Which of 10 crystals of three elements has a maximum zone-centre phonon frequency without LO shift of 508.6 cm⁻¹, within 10.0 cm⁻¹? We calculate the maximum zone-centre phonon frequency without LO shift one candidate at a time with MACE-MPA-0 in MACE. The table lists the volume per atom for every candidate, taken from previous calculations.

| candidate | structure | volume per atom (Å³) |
|---|---|---|
| BeSO4 | F-43m | 15.01 |
| LuNbO4 | P2_1 | 12.01 |
| LiSbS2 | P3m1 | 26.60 |
| CrMo2N3 | P-3m1 | 9.51 |
| MgTiO3 | R-3 | 10.64 |
| Sc7AlN8 | C2/m | 11.15 |
| HfIn3N4 | Pm-3m | 12.91 |
| CsReS4 | I4_1/amd | 34.48 |
| Cd5Se4O | I4/mmm | 21.98 |
| La3LuO6 | Cm | 15.82 |

Prior data on crystals of three elements link a larger volume per atom with a lower maximum zone-centre phonon frequency without LO shift in most cases. This relation directs the search.

Starting with CsReS4, we obtain a maximum zone-centre phonon frequency without LO shift of 489.4 cm⁻¹. This is too low, so a crystal with a smaller volume per atom follows: LiSbS2, with 26.60 Å³. It gives 326.4 cm⁻¹. The rule of thumb fails for LiSbS2, whose result moved away from the target. The volume per atom alone does not decide the outcome. Since the value lies below the target, we choose Cd5Se4O, a crystal with a smaller volume per atom (21.98 Å³). It returns 468.6 cm⁻¹. Too low: the next candidate needs a smaller volume per atom. La3LuO6, at 15.82 Å³, yields 513.5 cm⁻¹. With the target of 508.6 cm⁻¹ met, this crystal is the one sought, found after four runs.